Search among 10 crystals of space group Cmmm for a volume per atom of 20.35 Å³, within 0.40 Å³. Method: SevenNet-l3i5 in SevenNet, one candidate per run. The mean atomic mass of each candidate is already known:

```
candidate    mean atomic mass (u)
RbBaFe4As4                  74.59
Ca3MgO4                     26.07
HfTi2Pb3S9                  78.96
SnSiO4                      35.13
BiVO4                       53.99
SrLi2TaNbO7                 40.61
Co3PdSi8                    42.32
KLiTa2O6                    50.39
Al4CuRu                     45.42
MgZnTe2                     86.22
```

Guide for the choice: in earlier results on crystals of space group Cmmm, those with a higher mean atomic mass mostly had a larger volume per atom.

The search begins with HfTi2Pb3S9, which gives 23.16 Å³. A candidate with a lower mean atomic mass should bring the value down. The next one is RbBaFe4As4, whose mean atomic mass is 74.59 u, and it gives 20.30 Å³. This crystal is the one sought. Search complete.